# Formation energy across crystals of space group P2: search for a target value

I wanted to find which of 11 crystals of space group P2 has a formation energy of -2.3894 eV/atom, within 0.1000 eV/atom, calculating the formation energy for one candidate at a time with LDA in SIESTA. Earlier calculations provide the mean nearest-neighbour distance for all candidates. I list them here.

<table>
<tr><th>candidate</th><th>mean nearest-neighbour distance (Å)</th></tr>
<tr><td>AgAuSn6Bi2</td><td>2.87</td></tr>
<tr><td>Si10GeSn5</td><td>2.45</td></tr>
<tr><td>MgZnMo2O8</td><td>1.85</td></tr>
<tr><td>TiTaVSi6</td><td>2.50</td></tr>
<tr><td>Ti2Al5Ni</td><td>2.64</td></tr>
<tr><td>TiTaNbSi6</td><td>2.54</td></tr>
<tr><td>ZrHfTiNbO8</td><td>1.98</td></tr>
<tr><td>ZnCdWMoO8</td><td>1.88</td></tr>
<tr><td>MgCdWMoO8</td><td>1.88</td></tr>
<tr><td>ZrHfNbMoO8</td><td>2.01</td></tr>
<tr><td>Sc2TaNbO8</td><td>1.94</td></tr>
</table>

Earlier results for crystals of space group P2 link the two properties: a larger mean nearest-neighbour distance mostly means a higher formation energy. I pick the candidate accordingly. Starting candidate: AgAuSn6Bi2, result -0.0115 eV/atom. Since the value exceeds the target, I took Si10GeSn5, whose mean nearest-neighbour distance is smaller at 2.45 Å. The result was 0.1172 eV/atom. For Si10GeSn5 the value moved the wrong way, so the mean nearest-neighbour distance is only a rough guide. The search continued. To bring the value down, I picked ZnCdWMoO8, with a smaller mean nearest-neighbour distance (1.88 Å), and got -2.2976 eV/atom. That matches the target of -2.3894 eV/atom within the tolerance, so this is the crystal I was after.